### Ge5Te4S (I4/mmm): finding the pressure that gives the wanted mean nearest-neighbour distance

Runs with PBE in Quantum ESPRESSO are used to pin down the pressure at which the mean nearest-neighbour distance of Ge5Te4S (I4/mmm) equals 2.8074 Å, to within 0.0020 Å. Runs can only be done at 0, 1, 2 and 4 GPa. Nothing in between is available.

Starting at 0 GPa, the result is 2.8486 Å. 2 GPa was chosen next because pressure usually brings the atoms closer together and the last value was too high. It comes out at 2.8289 Å. Drawing a straight line through the last two points puts the target near 4.2 GPa. We run the nearest available setting, 4 GPa, and get 2.8069 Å. That is within the tolerance of the target, so the search stops here after three runs.